At which strain along [0001] under uniaxial stress does the band gap of YbMg2BiSb (P3m1) reach 1.12 eV, within 0.01 eV? We answer this with HSE06 calculations in VASP 6.6.1. The geometries used here come from a prior PBE relaxation. The available settings are -2.25, -1.5, -0.75 and 0 %. No other settings can be run.

The search begins at 0 %, which gives 1.20 eV. The starting setting was at the edge of the range, and its value is too high. So the search can only move one way. Next is −1.5 %, with a result of 1.05 eV.

From a straight line through the last two points, the target lies at about −0.80 %. The run at −0.75 % gives 1.12 eV. The result meets the target of 1.12 eV within the tolerance. The search ends after three runs.